I tried to determine the thickness of a film with (0001) faces at which Al2O3 (R-3c) reaches an electron affinity of 1.484 eV, allowing a deviation of 0.009 eV. All runs were done with HSE06 in VASP. All structures were taken from an earlier relaxation with PBEsol. Only 6.5, 8.7, 10.8 and 13 Å could be used as settings in my runs.

I began with a run at 10.8 Å, which gave 1.446 eV. With the value too low and only one point so far, I needed a second run to see the trend. At 6.5 Å I got 1.605 eV. Between 6.5 Å and 10.8 Å the result passes the target, so I ran 8.7 Å next. This gave 1.483 eV. Since this lies within the tolerance, I took it as the final result and stopped.